The goal is a density of 6.37 g/cm³, within 0.10 g/cm³, found among 12 crystals of space group I-4m2 that contain tin. The density of each candidate is calculated in turn with PET-OMat-S in UPET 0.3.1. The candidates and their known mean atomic mass are as follows.

| candidate | mean atomic mass (u) |
|---|---|
| Si2Ge3Sn | 65.5 |
| Si4GeSn | 50.6 |
| GeSn2 | 103.3 |
| CaCoNiSn2 | 79.0 |
| Ge2Sn3C | 85.6 |
| Ge5Sn2Pb3 | 122.2 |
| ZrSnS4 | 56.4 |
| SnSeSN2 | 51.6 |
| SnSb | 120.2 |
| GaSn | 94.2 |
| In2SnSe4 | 94.9 |
| Si3SnC2 | 37.8 |

We can use a trend seen before in crystals of space group I-4m2 that contain tin: a higher mean atomic mass mostly comes with a higher density. It points to the next candidate.

First up is GeSn2, with a density of 5.32 g/cm³.

That is below the target. A crystal with a higher mean atomic mass should help, so Ge5Sn2Pb3 (122.2 u) is next, giving 6.33 g/cm³.

This crystal meets the target, and we stop.